Finding the strain along [010] under uniaxial stress that gives SnSiO4 (Cc) the wanted density

At which strain along [010] under uniaxial stress does SnSiO4 (Cc) have a density of 3.63 g/cm³? We accept a deviation of 0.01 g/cm³. The calculations use MACE-MPA-0+D3(BJ) in MACE. Pick the setting from this list: -1.2, 0, +1.2 and +2.4 %. Other values cannot be run.

At 0 %, the first run gives 3.60 g/cm³.

The value so far is too low. Since stretching a crystal usually lowers its density, we move to −1.2 %. It gives 3.64 g/cm³.

The result is within the tolerance. The search is done.